Candidates with a given shear modulus from crystals of space group C2 that contain antimony

The target is a shear modulus of 14.2 GPa, with a tolerance of 0.6 GPa, among 9 crystals of space group C2 that contain antimony. Each candidate is calculated in turn with SevenNet-l3i5 in SevenNet 0.13.0.

From earlier calculations, the candidates have the following values of the formation energy.

```
candidate      formation energy (eV/atom)
Sb2AsPO10                          -1.483
Ga3In2Sb5                          -0.128
B3SbO6                             -2.150
Ga2In3Sb5                          -0.125
Cd2Si2Sb3As                         0.033
Al3SbAs2O12                        -1.945
Al2GaInSb2As2                      -0.253
Cd2Si2SbAs3                        -0.070
Al2Ga2InSb5                        -0.145
```

For crystals of space group C2 that contain antimony, earlier results suggest that the shear modulus is mostly lower where the formation energy is higher. Candidates are chosen with this in mind.

For Cd2Si2SbAs3, the first candidate, the result is 17.4 GPa. With the result too high, Cd2Si2Sb3As follows, having a higher formation energy of 0.033 eV/atom. It gives 13.9 GPa. The search ends here, since this crystal meets the target of 14.2 GPa.